The aim is to identify which of 15 crystals of space group I4/mmm has a density of 19.03 g/cm³, within 0.40 g/cm³. The density is calculated for one candidate at a time with PBEsol in VASP.

The mean atomic mass of each candidate is already known and is listed below.

```
candidate   mean atomic mass (u)
Hg5Te4Se                  159.23
LaSi2                      65.03
FeCoPt6                   160.66
Hf2Pb3O7                   90.88
Sr2RuS2O2                  53.20
Ba2SnTe4                  129.11
RbCl3                      47.95
SrLa2Cu2O6                 53.50
Nd2CuO4                    59.43
Sc3In2N5                   43.45
K3Ca2Cl7                   37.13
Na3Cl2F                    26.48
Zr2TaC2N                   66.90
CeGa2Ir2                  132.80
Cu3Sn                      77.34
```

Among crystals of space group I4/mmm, a higher mean atomic mass has mostly been found together with a higher density in earlier results, and the search is guided accordingly.

K3Ca2Cl7 was calculated first and yielded 2.02 g/cm³. As the last result is too low, Hg5Te4Se, with a higher mean atomic mass (159.23 u), was calculated next and gave 10.02 g/cm³. To bring the value up, the next pick had a higher mean atomic mass. It was FeCoPt6, whose mean atomic mass was 160.66 u, and the result was 18.83 g/cm³. The value falls within the tolerance, so the search was stopped at this crystal.